We are looking for an electron affinity of 4.1 eV, within 0.1 eV, among 12 films that contain aluminium. The electron affinity is calculated for one crystal at a time, with LDA in SIESTA. A relaxation with PBE provided the crystal structures for these calculations.

We start from the band gap of the candidates, which earlier calculations provide:

| candidate | crystal structure | film | band gap (eV) |
|---|---|---|---|
| Al2O3(0001) | R-3c | 10.9 Å | 4.81 |
| AlBN2(11-20) | R3m | 8.6 Å | 2.32 |
| InAlSb2(11-20) | R3m | 6.8 Å | 0.22 |
| AlGa2As3(11-20) | P3m1 | 10.2 Å | 0.83 |
| Al2Ga3As5(100) | Imm2 | 6.1 Å | 0.34 |
| AlGaTlP3(010) | Imm2 | 4.0 Å | 1.35 |
| AlGaAsN(11-20) | R3m | 3.5 Å | 2.13 |
| AlGa2SbAs2(010) | Cm | 4.2 Å | 1.49 |
| Al2InSb2As(11-20) | P3m1 | 6.6 Å | 0.28 |
| Al3GaSb4(11-20) | R3m | 4.4 Å | 1.40 |
| Al3GaSb3As(11-20) | R3m | 8.6 Å | 0.84 |
| AlInS3(11-20) | R3c | 12.7 Å | 1.31 |

This trend holds for films that contain aluminium in earlier results: a larger band gap mostly comes with a smaller electron affinity. It helps us decide which candidate to try. Starting with Al2InSb2As(11-20), we get 4.8 eV. That's above the target. Next is AlGaTlP3(010), whose band gap is larger at 1.35 eV, and it gives 4.1 eV. That matches the target of 4.1 eV, so the search ends with this crystal.